A step-by-step search among crystals of space group Cm for a target band gap

Here is our question. Which of 13 crystals of space group Cm has a band gap of 3.9 eV, within 0.2 eV? We calculate the band gap for one candidate at a time, using HSE06 in the unnamed plane-wave code. Before these calculations, the structures were relaxed. The method used for that step was r2SCAN.

Here are the candidates with their mean atomic mass. These values are known in advance.

| candidate | mean atomic mass (u) |
|---|---|
| Li4Co3OF8 | 23.28 |
| GaIn3Te2S4 | 79.76 |
| AlIn7N8 | 58.92 |
| ZrHfTi2O8 | 41.12 |
| AlGa2InSbAs3 | 78.47 |
| Y3Ga2InN6 | 50.42 |
| Al2GaInSbAs3 | 73.13 |
| Al2Ga3InP6 | 46.98 |
| Ga6As5P | 68.66 |
| PdPt3Si4 | 100.50 |
| Ga2SiGeO7 | 32.01 |
| ZnGaAuSe3 | 94.83 |
| AlGa3In2P6 | 54.30 |

For crystals of space group Cm, a higher mean atomic mass mostly goes with a smaller band gap. Earlier results show this. It helps us pick the next candidate. Our first choice is PdPt3Si4. For it we obtain 0.0 eV. This result is too low. So we pick a crystal with a lower mean atomic mass. We choose Al2Ga3InP6, whose mean atomic mass is 46.98 u. It gives 1.2 eV. The target is higher than this. We move to a crystal with a lower mean atomic mass. That is Li4Co3OF8, at 23.28 u. The result is 3.8 eV. Here we have found the crystal we were looking for. No more candidates need checking.